Among 12 crystals of space group Pnnm, we look for a linear thermal expansion coefficient at 300 K of 22 ×10⁻⁶/K, within 1 ×10⁻⁶/K, by computing one candidate at a time with PBEsol in Quantum ESPRESSO 7.5.

We list the bulk modulus of all candidates, taken from earlier calculations, in the table below.

```
candidate  bulk modulus (GPa)
FeP2                      201
OsAs2                     185
CdCl2                      33
RuSe2                     150
OsP2                      228
OsS2                      192
CaCl2                      22
RuAs2                     170
FeTe2                     112
CuS2                       95
FeS2                      174
RuP2                      208
```

The choice of candidates follows a trend seen in earlier results for crystals of space group Pnnm. In these, a higher bulk modulus usually comes with a smaller linear thermal expansion coefficient at 300 K. For RuP2, the first candidate, the calculation gives 5 ×10⁻⁶/K. A lower bulk modulus should raise the result, so we calculate CdCl2, with 33 GPa, and find 22 ×10⁻⁶/K. The crystal thus meets the target of 22 ×10⁻⁶/K, and no further candidate is needed.